Using PBEsol in SIESTA, we look for the pressure that brings the lattice parameter c of TiTaGaO6 (P4_2nm) to 8.997 Å, within 0.003 Å. The set of possible runs is fixed: 0, 2.5, 5 and 7.5 GPa.

We start at 0 GPa, which gives 9.016 Å. So far the result is too high, and we know that pressure usually shortens the lattice parameters. That points to 5 GPa as the next setting. It gives 8.976 Å.

A straight line through the last two runs reaches the target at about 2.4 GPa. The nearest available setting is 2.5 GPa, which gives 8.996 Å. That is within the tolerance, and the search is complete.